## The shortest interatomic distance of SnS (GeS type) as a function of the pressure

Our aim is a shortest interatomic distance of 2.55 Å for SnS (GeS type), within 0.01 Å, by choosing the pressure. We find the right setting through PBEsol calculations done with the unnamed code. Keep in mind that runs are possible at -1, 0, 0.9, 2.1, 4.5, 9, 15, 22.5 and 30 GPa and at no other settings.

At 0 GPa, the first calculation yields 2.61 Å. We know that pressure usually brings the atoms closer together. With the current value too high, this points to 2.1 GPa as the next setting, and the run there gives 2.59 Å.

If we draw a straight line through the last two results, it meets the target near 6.30 GPa. We therefore run at 4.5 GPa, the closest available setting, and obtain 2.57 Å. A linear estimate from the last two runs points to about 6.90 GPa. The nearest setting we can use is 9 GPa, and it gives 2.55 Å. This is within the tolerance, so the search ends here.